The task: find the biaxial strain in the (0001) plane that gives KZnP (P6_3/mmc) a volume per atom of 26.4 Å³, within 0.1 Å³. We calculate with revPBE in VASP. We can run the calculation only at -1, 0, +1 and +2 %.

The first run, at 0 %, gives 26.0 Å³.

Here stretching a crystal usually gives it more volume. Our result is too low, so +2 % is the sensible next step. It yields 26.9 Å³.

The linear estimate from the last two runs is about +0.9 %. The nearest setting we can use is +1 %. The result is 26.4 Å³.

This meets the target of 26.4 Å³. The search ends.